A target electronic permittivity among crystals of two elements

This section searches 12 crystals of two elements for an electronic permittivity of 2.36 within 0.20. Each candidate is calculated in turn with PBEsol in Quantum ESPRESSO.

The following table shows the minimum direct gap of each candidate, taken from earlier calculations.

```
candidate    structure  minimum direct gap (eV)
PbF2              Pnma                    4.461
BeSe         NiAs type                    2.392
GeC5              P3m1                    2.492
AlP           wurtzite                    2.313
GeO2            P6_322                    3.396
SiO2              Ama2                    5.712
BeTe       zinc blende                    3.592
MgS        zinc blende                    3.329
MgS          NiAs type                    3.513
SiO2            P6_222                    5.803
K2S           P6_3/mmc                    2.220
Rb2S          P6_3/mmc                    2.057
```

Among crystals of two elements, a larger minimum direct gap mostly goes with a lower electronic permittivity, according to earlier results. The search uses this to pick the next candidate.

For the first candidate, K2S, the calculation yields 3.74.

The value exceeds the target, so we move to GeC5, whose minimum direct gap of 2.492 eV is larger. It gives 7.35.

With GeC5, the search moves away from the target instead of toward it, so the minimum direct gap is not the only factor. To bring the result down, we take a crystal with a larger minimum direct gap, namely PbF2 at 4.461 eV. Its result is 3.70.

The result is too high. A larger minimum direct gap points to SiO2 (Ama2), with 5.712 eV, and the calculation gives 2.22.

With this value within the tolerance, the search has found its crystal after four runs.